For ZnCoAsBr (R3m), we search for the biaxial strain in the (0001) plane at which the strain normal to the plane equals 1.38 % within 0.10 %. All runs use PBEsol in VASP 6.6.1. Only -2.4, -1.2, +1.2 and +2.4 % are available as settings for the runs.

We start at -1.2 % and obtain 0.69 %. The current result is too low. We use the fact that a crystal that is stretched in a plane usually gets thinner across it and choose -2.4 % as the next setting. This run gives 1.32 %. This matches the target 1.38 % within the tolerance, so no further run is needed. The search uses two runs.